Determination of the biaxial strain in the (001) plane at which Sr2ZrRuO6 (I4/m) attains a target volume per atom

The aim was to find the biaxial strain in the (001) plane at which the volume per atom of Sr2ZrRuO6 (I4/m) reached 13.102 Å³ within 0.040 Å³. This was determined from PBEsol calculations in Quantum ESPRESSO. The grid of settings comprised 0, +1.5, +3 and +4.5 % only.

Starting at 0 %, we obtained 12.791 Å³. The result was too low. It is known that stretching a crystal usually gives it more volume. The search therefore moved to +3 %, and this run gave 13.367 Å³. A linear estimate from the last two runs placed the target near +1.6 %, so the next run was made at +1.5 %, the closest available setting. It gave 13.074 Å³. This was within the tolerance, and the search ended.